Which biaxial strain in the (001) plane gives Ta (bcc) a mean nearest-neighbour distance of 2.8370 Å within 0.0010 Å? Calculations with PBEsol in the unnamed code answer this. Runs are restricted to -1.5, -0.75, 0, +0.75 and +1.5 %, with no intermediate settings possible.

A first calculation at 0 % returns 2.8418 Å.
The search moves to −1.5 %, because the value is too high and stretching a crystal usually moves its atoms apart. The result there is 2.8314 Å.
A straight line through the last two runs reaches the target at about −0.69 %. The nearest available setting is −0.75 %, which gives 2.8365 Å.
This is within the tolerance, so the search ends after three runs.